Which thickness of a film with (100) faces gives SiO2 (rutile) an ionisation energy of 10.04 eV, within 0.01 eV? Calculations with HSEsol in VASP will tell us. These calculations start from structures relaxed earlier with another method, namely PBEsol. Our options for the calculation are 6.3, 10.5, 14.7 and 18.9 Å. Any answer has to be one of these.

The first run, at 6.3 Å, gives 10.07 eV.

Look at where we started: an end of the range, and the value was already too high. Only one direction is left, so we go to 10.5 Å, which gives 10.04 eV.

So we are within the tolerance of the target and can stop here.